At which strain along [100] under uniaxial stress does the density of BaSrTi2O6 (P4/mmm) come to 5.65 g/cm³, within 0.01 g/cm³? Calculations with r2SCAN in the unnamed plane-wave code give the answer. Calculations are available only at the following settings: -2.4, -1.2, 0, +1.2 and +2.4 %.

At 0 %, the first run gives 5.61 g/cm³.

Given that the value is too low and that stretching a crystal usually lowers its density, the appropriate next setting is -1.2 %. It yields 5.65 g/cm³. This meets the target within the tolerance. In total the search took two runs.